We want to find the strain along [0001] under uniaxial stress at which NbMoN2 (P-6m2) has a volume per atom of 10.345 Å³, to within 0.009 Å³, using PBE calculations in Quantum ESPRESSO. Calculations are available only at the following settings: -1.6, -0.8, 0, +0.8 and +1.6 %.

The first run, at 0 %, gives 10.412 Å³.

With the result too high, we can rely on a simple physical fact: stretching a crystal usually gives it more volume. The setting that this suggests next is -0.8 %, and it gives 10.368 Å³.

Since the last step helped but fell short, we take a further step to -1.6 %, which gives 10.324 Å³.

Neither -1.6 % nor -0.8 % gives a result within the tolerance, although the target of 10.345 Å³ lies between their results. Since they are neighbouring settings, there is nothing left to try. We report -1.6 % as the closest, with 10.324 Å³, and note that a straight line between the two results reaches the target near -1.22 %.

Each run mentioned above appears in the table that follows, listed in the sequence in which it was made.

```json
[
  {"strain (%)": 0, "volume per atom (Å³)": 10.412},
  {"strain (%)": -0.8, "volume per atom (Å³)": 10.368},
  {"strain (%)": -1.6, "volume per atom (Å³)": 10.324}
]
```